This section seeks the share of As replaced by P that brings the density of Ga3SbAs2 (Imm2) to 4.96 g/cm³ within 0.03 g/cm³, using a series of PBEsol calculations in VASP 6.6.1. The set of settings at which calculations were possible is limited to 0, 25, 50, 75 and 100 %.

The search begins at 25 %, where the value obtained is 5.29 g/cm³. Being too high, the first value calls for a second run, since the appropriate direction cannot be inferred from one result. At 0 %, the value is 5.43 g/cm³. A straight line through the preceding two runs meets the target at approximately 84 %. Since 75 % is the nearest setting available, the calculation is made there, giving 4.98 g/cm³. The result is therefore within the tolerance, and the search concludes.